Calculations with MACE-MPA-0, performed with MACE, are used to establish at which strain along [11-20] under uniaxial stress the volume per atom of Gd2SeO2 (P-3m1) comes to 18.279 Å³ within 0.009 Å³. The settings open to calculation are restricted to 0, +0.8, +1.6 and +2.4 %.

The search is begun at 0 %, where 18.219 Å³ is obtained.

Because the current result is too low and stretching a crystal usually gives it more volume, the search proceeds to +0.8 %. The value found there is 18.277 Å³.

Since this falls within the tolerance, the search is complete, two runs having been made.